# Search over pressure for a target density in MgZnIN (R3m)

This search looks for the pressure at which MgZnIN (R3m) has a density of 6.263 g/cm³, within 0.050 g/cm³. Each run uses PBE in the unnamed code. Runs are available only at 0, 4, 8, 12 and 16 GPa.

The first setting is 0 GPa. It gives 5.452 g/cm³. The last result was too low. The next setting was chosen on the side indicated by a known effect. That effect is that pressure raises the density. With 8 GPa, the value is 6.045 g/cm³.

The last two runs, joined by a straight line, point to about 10.9 GPa. The next run is at 12 GPa, the nearest setting. It gives 6.268 g/cm³. This value lies close enough to the target of 6.263 g/cm³. The search is complete.